Goal: find which of 12 crystals that contain molybdenum has a transverse speed of sound of 3.15 km/s, within 0.08 km/s. We calculate the transverse speed of sound one candidate at a time with r2SCAN in VASP.

Known beforehand for all candidates, the mean atomic mass is:

| candidate | structure | mean atomic mass (u) |
|---|---|---|
| ZrMoSi | Pnma | 72 |
| MoN2 | P6_3/mmc | 41 |
| AlMo3 | Fm-3m | 79 |
| TiMoN2 | P4/mmm | 43 |
| WMo3 | Fm-3m | 118 |
| Mo3PC2 | R32 | 57 |
| NbAl6Mo | Cmmm | 44 |
| AlMo | Cmmm | 61 |
| NbW4Mo | C2/m | 154 |
| VMo | Cmmm | 73 |
| TlMo3N | Pm-3m | 101 |
| NbMoC2 | P4/mmm | 53 |

For crystals that contain molybdenum, earlier results link a higher mean atomic mass to a lower transverse speed of sound in most cases. That guides which candidate comes next. Starting candidate Mo3PC2. Result: 4.79 km/s. The result lies above the target. Next is WMo3, whose mean atomic mass is higher (118 u), and it yields 3.30 km/s. Since the value is too high, we try NbW4Mo, which has a higher mean atomic mass (154 u). Result: 2.98 km/s. The search stops here after three runs. The results so far and the search rule put the wanted mean atomic mass between 118 u and 154 u, but none of the untried candidates falls in that range. The closest result is 3.30 km/s for WMo3.